Search over the thickness of a film with (010) faces for CsGeBr2Cl (Cm), target mean nearest-neighbour distance 2.6977 Å, tolerance 0.0020 Å. Method PET-MAD-S 1.6+D3(BJ), program UPET. Only the following settings are open for runs: 4, 8, 12 and 16 Å.

The first calculation, at 8 Å, yields 2.6699 Å. Result too low, direction unknown from one point. Run at 4 Å gives 2.6577 Å. Direction reversed: run at 16 Å, giving 2.6989 Å. The target was 2.6977 Å, and this result is within tolerance. Done.